Which of 12 crystals that contain titanium has a band gap of 3.9 eV, within 0.1 eV? The band gap is calculated for one candidate at a time, with PBE0+D3(BJ) in the unnamed plane-wave code. The geometries come from an earlier relaxation with PBEsol.

The mean atomic mass of each candidate is already known. It is listed below.

```
candidate          structure  mean atomic mass (u)
MgHfTiO5                Amm2                  41.3
BaCaTi2O6                 Pm                  36.9
BaSrHfTiO6              Pmmm                  54.7
Ba2ZrTiO6              Fm-3m                  51.0
TiGeO4                  Cmmm                  30.7
Sr2TiSnO6               I4/m                  43.8
Sr2ZrTiO6               I4/m                  41.0
ZrTiGe2O8               Immm                  34.4
Sr2ZrTiO6               Pmm2                  41.0
Sr2TiSnO6               Pmm2                  43.8
SrTiO3      cubic perovskite                  36.7
TiSiO4                P2_1/c                  23.3
```

Earlier results for crystals that contain titanium suggest a rule. A higher mean atomic mass mostly comes with a larger band gap. Candidates were chosen with this in mind.

The search begins with BaSrHfTiO6, which gives 4.7 eV. The result is above the target. So the next candidate has a lower mean atomic mass: Sr2TiSnO6 (I4/m), at 43.8 u. It gives 5.5 eV. The value for Sr2TiSnO6 (I4/m) moved away from the target, against expectation. The mean atomic mass is therefore not the whole story. The search goes on. To lower the result, a candidate with a lower mean atomic mass was selected, namely TiSiO4 (23.3 u). It gave 3.9 eV. This is the crystal that was looked for. No further crystals were checked.